This section determines the biaxial strain in the (11-20) plane for which the mean nearest-neighbour distance of BaAgBi (P6_3/mmc) is 3.0697 Å within 0.0040 Å. All runs use PBEsol in VASP 6.6.1. Runs are available at -3, -1.5, 0, +1.5 and +3 % and at no intermediate or further settings.

The first run, at +3 %, gives 3.1163 Å. So far the result is too high. From physics, stretching a crystal usually moves its atoms apart. Accordingly, +1.5 % was run next, and it gave 3.1118 Å. The last step did not go far enough, although the direction was correct. The run at -1.5 % gives 3.0684 Å. This meets the target within the tolerance. The search stops here, with three runs made in total. Interpolated between the calculated points, the setting for exactly 3.0697 Å is about -1.41 %.